The aim is to find the pressure that brings the volume per atom of LiGa2AgSi2 (P-3m1) to 17.029 Å³, to within 0.100 Å³. Each run is a calculation with PBE in VASP. Calculations are available only at 0, 1.5, 3 and 6 GPa.

Starting at 0 GPa, the result is 17.881 Å³. The value found up to this point is too high. Pressure lowers the volume per atom, so the search moves to 3 GPa, where the result is 16.800 Å³. Since the target falls between the values at 0 GPa and 3 GPa, a run is made at 1.5 GPa, which lies in between. It gives 17.291 Å³. The settings 1.5 GPa and 3 GPa are neighbours, and the target of 17.029 Å³ lies between their results, yet neither result falls within the tolerance. The closer of the two is 3 GPa, with 16.800 Å³. A straight line between the two results would reach the target at about 2.3 GPa.

For reference, the runs are summarized below in the order in which they were performed.

<table>
<tr><th>pressure (GPa)</th><th>volume per atom (Å³)</th></tr>
<tr><td>0</td><td>17.881</td></tr>
<tr><td>3</td><td>16.800</td></tr>
<tr><td>1.5</td><td>17.291</td></tr>
</table>